## Finding the biaxial strain in the (11-20) plane that gives B2PN (P3m1) a chosen minimum optical phonon frequency

The target is a minimum optical phonon frequency of 278.38 cm⁻¹ for B2PN (P3m1), with a tolerance of 0.60 cm⁻¹. Runs with PBE in Quantum ESPRESSO 7.5 are made at different values of the biaxial strain in the (11-20) plane until it is met. Calculations are available only at -1, 0, +1 and +2 %.

The first setting tried is 0 %. It gives 275.21 cm⁻¹. The target lies above this value. A second run at +1 % is needed to see which way the value moves. It returns 278.78 cm⁻¹. This lies within the tolerance of the target, and the search ends.